## Finding a crystal with a chosen minimum direct gap among crystals of space group P3m1 that contain nitrogen

Among 9 crystals of space group P3m1 that contain nitrogen, we are looking for one whose minimum direct gap is 1.454 eV, to within 0.050 eV. Each candidate is calculated in turn with PBE in FLEUR. The structures used here come from an earlier relaxation with LDA. For every candidate, the mean atomic mass is known in advance and listed below.

```
candidate	mean atomic mass (u)
AlGa2N3	34.74
Al2InN3	35.13
YGaN2	46.66
ScGaN2	35.67
Sc2Al3GaN6	27.05
ScAlGaN3	30.61
YScAlN3	33.81
Sc2InN3	41.13
Ga2InN3	49.38
```

Among crystals of space group P3m1 that contain nitrogen, a higher mean atomic mass usually goes with a smaller minimum direct gap, according to earlier results. This helps us decide which candidate to try next.

Starting with ScAlGaN3, we find a minimum direct gap of 2.035 eV. Too high. The next candidate should have a higher mean atomic mass, so we pick Al2InN3, with 35.13 u, and get 1.310 eV. From a straight line through the previous two results, the target should sit at a mean atomic mass near 34.23 u. The best match left is YScAlN3, whose mean atomic mass is 33.81 u, and it gives 1.431 eV. After three runs, we have our answer: YScAlN3, with 1.431 eV.